Search over biaxial strain in the (001) plane for a target mean nearest-neighbour distance in NbBi (I4_1md)

Sought here is the biaxial strain in the (001) plane at which NbBi (I4_1md) attains a mean nearest-neighbour distance of 2.8458 Å, within 0.0020 Å, as calculated with LDA in SIESTA. Calculations can only be run at -1.6, -0.8, 0, +0.8 and +1.6 %.

A first run at 0 % results in 2.8529 Å.

It is known that stretching a crystal usually moves its atoms apart. As the current value is too high, the next setting is −0.8 %, and it gives 2.8446 Å. This lies within the tolerance, and the search ends here.